The mean nearest-neighbour distance of BeTe (wurtzite) was calculated with GPAW 26.7.0 at the RPBE level for several values of the biaxial strain in the (0001) plane, until a value of 2.473 Å was reached within 0.002 Å. Only the settings -1.5, -0.75, 0, +0.75 and +1.5 % could be sampled in the calculations.

A value of 2.484 Å resulted from the initial run at +0.75 %. The value obtained so far was too high. Since stretching a crystal usually moves its atoms apart, the search moved to -0.75 %, which gave 2.458 Å.

Linear estimation from the last two runs gives approximately +0.12 %. The calculation was therefore performed at 0 %, the nearest setting available, and gave 2.472 Å. The deviation from the target of 2.473 Å is smaller than the tolerance, and the search was stopped at this point.

The table below gives all of the preceding runs, arranged in the order of their execution.

```
strain (%)  mean nearest-neighbour distance (Å)
0.75                                      2.484
-0.75                                     2.458
0                                         2.472
```